For PtO2 (Pnnm), the biaxial strain in the (001) plane is sought at which the volume per atom equals 11.213 Å³ to within 0.030 Å³. Each run uses PET-OMat-S in UPET 0.3.1. Calculations are available only at -2.4, -1.2, 0, +1.2 and +2.4 %.

A first calculation at 0 % gives 11.030 Å³. It is known that stretching a crystal usually gives it more volume. With the value so far too low, the search moves to +1.2 %, which yields 11.203 Å³. The target value 11.213 Å³ is reached within the tolerance, which ends the search.